### Screening crystals that contain calcium for a target band gap

Which of 12 crystals that contain calcium has a band gap of 0.85 eV within 0.20 eV is determined by r2SCAN calculations in VASP, one candidate at a time. Earlier calculations give the mean nearest-neighbour distance of each candidate, listed below.

```
candidate       structure  mean nearest-neighbour distance (Å)
Ca3PbF8             Pm-3m                               2.3968
Ca3ZnO              Pm-3m                               2.6065
Ca2SnO4              Pbam                               2.1590
CaF2               rutile                               2.2504
SrCaAsI              Pmm2                               2.9461
SrCa3Zn2As4          Amm2                               2.5588
CaCd3F8             Pm-3m                               2.3448
Ca5Mg3C16            Fmmm                               1.6253
Ca2NiWO6             I4/m                               2.0288
Ca4SnBi              P4mm                               3.2118
CaTiPd4P4            C2/m                               2.3463
Ca2Pb        antifluorite                               3.2898
```

For crystals that contain calcium, earlier results show that a larger mean nearest-neighbour distance mostly goes with a smaller band gap, and the choice of candidates follows this. The first candidate is CaF2, with a band gap of 7.55 eV. To lower the result, Ca2Pb is chosen for its larger mean nearest-neighbour distance of 3.2898 Å. It gives 0.90 eV. This crystal satisfies the target within tolerance and is the one sought.